Sought: the strain along [001] under uniaxial stress that gives SnO2 (rutile) a transverse strain of -0.51 % ± 0.10 %. Method: SevenNet-0. Program: SevenNet 0.13.0. Calculations are available only at -3, -1.5, +1.5 and +3 %.

An initial calculation at -3 % gives 1.16 %. The result is too high. The next setting, +1.5 %, was taken on the side indicated by the fact that a crystal that is stretched in one direction usually shrinks across it. It gave -0.55 %. This satisfies the tolerance for the target value -0.51 %, and the search ends after two runs.